Searching crystals of space group R-3m for a target effective electron mass

Target: an effective electron mass of 0.415 mₑ, within 0.030 mₑ. Candidates: 12 crystals of space group R-3m. Method: PBEsol in VASP, one candidate per run.

For each candidate, the band gap from earlier calculations is as follows:

```
candidate,band gap (eV)
K4BeP2,1.2
GaIn3N4,0.3
K4CdAs2,0.6
ScAl2GaN4,1.2
NaYF4,6.8
KHF2,6.7
Li6BiSb,0.5
K4HgAs2,0.7
LaSb5O12,3.2
KRhO2,1.3
K4SeS,2.2
K4CdBi2,0.4
```

Earlier results for crystals of space group R-3m show that a larger band gap mostly goes with a larger effective electron mass. This guides the choice.

The first candidate is K4CdAs2, with an effective electron mass of 0.228 mₑ.

Too low, so the search moves to a larger band gap and takes K4SeS (2.2 eV), which yields 0.333 mₑ.

By a linear estimate from the last two results, the target lies near a band gap of 3.4 eV. The closest candidate left is LaSb5O12 (3.2 eV), which yields 1.287 mₑ.

The search ends without a match. The results so far and the rule that guided the search indicate that the wanted crystal should have a band gap between 2.2 eV and 3.2 eV, but no untried candidate falls in that range. The closest result was that of K4SeS, at 0.333 mₑ.